Search among crystals of space group P3m1 for a prescribed mean nearest-neighbour distance

The search concerns which of 11 crystals of space group P3m1 has a mean nearest-neighbour distance of 2.1603 Å to within 0.0200 Å. Candidates are evaluated one by one using LDA in Quantum ESPRESSO.

The candidates are listed below together with their known mean atomic masses.

```
candidate	mean atomic mass (u)
GaB2PN2	25.1
LaScO3	46.4
CdZnS2	60.5
GaAlN2	31.2
Ta2GeSnC2	96.2
Ni2AuPtSi2	94.3
Pb3TeSeS	143.4
MgBeSe2	47.8
MgCdS2	50.2
ZrSi2C3	30.6
NbSi2C3	30.9
```

Among crystals of space group P3m1, a larger mean nearest-neighbour distance has mostly been found together with a higher mean atomic mass in earlier work. The selection is guided accordingly.

For ZrSi2C3, chosen as the starting candidate, the mean nearest-neighbour distance is found to be 1.9204 Å. As the result is too low, CdZnS2 is calculated next, its mean atomic mass of 60.5 u being higher. It yields 2.3462 Å. Taking a straight line through the preceding two results, a mean atomic mass near 47.4 u is predicted. Among the remaining crystals, MgBeSe2 (47.8 u) is nearest and yields 2.2891 Å. As the result is too high, NbSi2C3 is calculated next, its mean atomic mass of 30.9 u being lower. It yields 1.9162 Å. Linear estimation based on the last two results indicates a mean atomic mass of roughly 42.0 u. The candidate nearest to this, LaScO3 at 46.4 u, results in 2.1622 Å. With this value, the target of 2.1603 Å is reached, and this crystal was taken as the answer after five runs.